**Screening crystals of space group P3m1 by minimum direct gap: a guide for beginners**

In this example we have 10 crystals of space group P3m1 and want to find one whose minimum direct gap is 2.507 eV, within 0.060 eV. The minimum direct gap is calculated for one candidate at a time, using PBE0 in PySCF 2.15.1. The structures used here were not relaxed with the same method but had been relaxed beforehand with r2SCAN. We already know the mean atomic mass for all candidates, and it is listed below.

| candidate | mean atomic mass (u) |
|---|---|
| Ga3InN4 | 47.50 |
| Al3P2N | 26.15 |
| Al2GaAs3 | 58.08 |
| AlGaInSb3 | 96.13 |
| SiGe3 | 61.49 |
| Ga3AsN4 | 42.51 |
| ScCuS2 | 43.16 |
| GaInAs2 | 83.60 |
| Si3Sn | 50.74 |
| InAlSb2 | 96.33 |

Earlier work on crystals of space group P3m1 shows a trend that helps here, since a higher mean atomic mass tends to come with a smaller minimum direct gap. Following this trend, we can pick the next candidate more sensibly. To get started, we calculate ScCuS2 and obtain 3.208 eV. The result is too high. Following our rule, we turn to SiGe3, which has a higher mean atomic mass of 61.49 u, and obtain 1.516 eV. A linear estimate from the last two results gives a mean atomic mass of about 50.75 u. The closest remaining candidate is Si3Sn, at 50.74 u. The result is 1.386 eV. Contrary to the rule, Si3Sn takes us further from the target. Clearly the mean atomic mass alone does not decide the outcome, so we carry on. To bring the value up toward the target, we pick a crystal with a lower mean atomic mass, namely Ga3InN4 with 47.50 u. It yields 2.519 eV. That is close enough to 2.507 eV, which makes this crystal the one we wanted. We needed four runs to find it.